**Finding the biaxial strain in the (001) plane at which MgZnSe2 (P-4m2) reaches a set mean nearest-neighbour distance**

Aim of these runs: find the biaxial strain in the (001) plane at which the mean nearest-neighbour distance of MgZnSe2 (P-4m2) comes to 2.527 Å within 0.001 Å. Method: PET-OMat-S, program: UPET. The settings available to me are 0, +0.75, +1.5 and +2.25 %, and no others.

Run 1, at 0 %, gives 2.522 Å. The value so far is too low. Since stretching a crystal usually moves its atoms apart, I moved to +1.5 %, which gives 2.533 Å. From a straight line through the last two runs the target should lie at about +0.68 %. At +0.75 %, the closest I can use, I get 2.527 Å. This is close enough to 2.527 Å, and the search ends.